## Tuning the volume per atom of WMoTe4 (P-6m2) by changing the biaxial strain in the (0001) plane

Our goal was a volume per atom of 27.6 Å³, within 0.1 Å³, for WMoTe4 (P-6m2). The question was which biaxial strain in the (0001) plane gave this, and we found out by calculation with rev-vdW-DF2 in CP2K 2026.2. We could only run calculations at 0, +1.5, +3 and +4.5 %, so we limited the search to these settings.

Our first run was at 0 %. It gave 26.4 Å³.

We were too low at this stage. Since stretching a crystal usually gives it more volume, we moved to +3 %, on the side that should correct this. That run gave 27.6 Å³.

That result fell within the tolerance of the target, and we ended the search after two runs.